To establish the biaxial strain in the (0001) plane that gives NbMoTeSe3 (P3m1) a density of 6.634 g/cm³ (tolerance 0.020 g/cm³), a series of rev-vdW-DF2 calculations was performed with VASP 6.6.1. Runs are available at -1, 0, +1 and +2 % and at no other settings.

The first run was performed at -1 % and gave 6.944 g/cm³. The current result was too high, and given that stretching a crystal usually lowers its density, the appropriate next setting was 0 %. This run returned 6.837 g/cm³. A linear estimate based on the last two runs places the target near +1.9 %. We therefore calculated at +2 %, the closest available setting, and obtained 6.630 g/cm³. The result is within the tolerance, and no further runs were needed. In total the search took three runs.